Screening crystals of four elements for a target effective electron mass

The search covered 8 crystals of four elements, and the aim was an effective electron mass of 0.188 mₑ, within 0.020 mₑ. The effective electron mass was obtained for each candidate in turn with WC in GPAW 26.7.0. Before these calculations, the structures had been relaxed with a different method, r2SCAN. Previous calculations supplied the minimum direct gap of all candidates, which are set out in the following table.

```
candidate    structure  minimum direct gap (eV)
AlGaAg2Te4         I-4                     0.61
ScGaAg2S4        I-42m                     1.31
CdPbTeSe          P3m1                     1.08
Pb2CBr2O3       P4/mbm                     2.63
MgSiAsP     I2_12_12_1                     1.15
Ga3In3AsP5        P3m1                     0.52
Cs2SnI3Br3         R3m                     0.60
MgSc4ZnO8        F-43m                     3.51
```

For crystals of four elements, earlier work had found that the effective electron mass tended to be larger when the minimum direct gap was larger. This served as a guide in choosing candidates.

For CdPbTeSe, the first candidate, the effective electron mass was 0.350 mₑ.

Since the result was too high, the search moved to Cs2SnI3Br3, a crystal with a smaller minimum direct gap of 0.60 eV. Its value was 0.279 mₑ.

The result exceeded the target, and a candidate with a smaller minimum direct gap was chosen, Ga3In3AsP5 at 0.52 eV. This gave 0.051 mₑ.

At this stage the search was ended, having found no crystal that met the requirement. The guiding rule, applied to the results so far, called for a minimum direct gap between 0.52 eV and 0.60 eV. The untried candidates were examined and none lay within those bounds. Cs2SnI3Br3 had given the nearest result, with 0.279 mₑ.